### Which of the crystals with the rock-salt structure has the wanted lattice parameter a

Let us find, among 10 crystals with the rock-salt structure, one whose lattice parameter a is 5.41 Å within 0.03 Å. We calculate the candidates one by one with PBEsol in VASP 6.6.1. The candidates and their known mean atomic mass are as follows.

| candidate | mean atomic mass (u) |
|---|---|
| LaSe | 108.9 |
| TiTe | 87.7 |
| CdS | 72.2 |
| MgO | 20.2 |
| LuH | 88.0 |
| HgS | 116.3 |
| HfB | 94.7 |
| HfSi | 103.3 |
| WSb | 152.8 |
| LuSe | 127.0 |

To choose the next candidate, we use a trend from earlier results for crystals with the rock-salt structure: where the mean atomic mass is higher, the lattice parameter a is mostly larger too.

1. We start with LuSe, which gives 5.56 Å.
2. Too high a result points to a lower mean atomic mass, and HgS, at 116.3 u, is calculated next, yielding 5.47 Å.
3. Drawing a straight line through the last two points, we expect the target near a mean atomic mass of 109.2 u. The closest candidate left is LaSe, at 108.9 u. Its result is 6.02 Å.
4. This time the rule of thumb failed: LaSe took us further from the target. The mean atomic mass alone does not decide the outcome. Since the result exceeds the target, the next candidate has a lower mean atomic mass. This is TiTe (87.7 u), which gives 5.57 Å.
5. That's above the target. Next is CdS, whose mean atomic mass is lower at 72.2 u, and it gives 5.40 Å.

This crystal meets the target, and we have found it after five runs.